## Finding a wanted Young's modulus among crystals that contain sulfur

Among 10 crystals that contain sulfur, I look for one with a Young's modulus of 39.05 GPa, allowing 3.00 GPa either way. Each candidate is calculated separately with PET-OMAD-S in UPET. From earlier calculations I already know the volume per atom of each candidate:

| candidate | structure | volume per atom (Å³) |
|---|---|---|
| Mg2Zn2CdS5 | I-4m2 | 21.6 |
| Hg5SeS4 | I-4m2 | 26.0 |
| MgCd3Te2S2 | P3m1 | 28.7 |
| Zn3Cd3Te5S | Cm | 29.3 |
| Zn2CdHg5Se4S4 | Amm2 | 25.2 |
| Mg2TeS | P3m1 | 27.5 |
| Li4SeS | P4/mmm | 16.3 |
| PtSn3S8 | R-3m | 22.4 |
| W2S5O | I4/mmm | 22.6 |
| AlGaS3 | C2/m | 18.7 |

For crystals that contain sulfur, earlier results suggest that the Young's modulus is mostly lower where the volume per atom is larger. I let this guide the search. First I calculate Mg2Zn2CdS5, which gives 59.34 GPa. The result lies above the target. Next I take Zn2CdHg5Se4S4, with a larger volume per atom of 25.2 Å³, and obtain 46.43 GPa. A straight line through the last two results puts the target at a volume per atom of about 27.3 Å³. Of the crystals left, Mg2TeS comes nearest, with 27.5 Å³, and it gives 30.75 GPa. The linear estimate from the last two results is a volume per atom of about 26.3 Å³. Among the remaining crystals, Hg5SeS4 with 26.0 Å³ is nearest, and its result is 37.84 GPa. This is the crystal I was looking for, so the search ends here.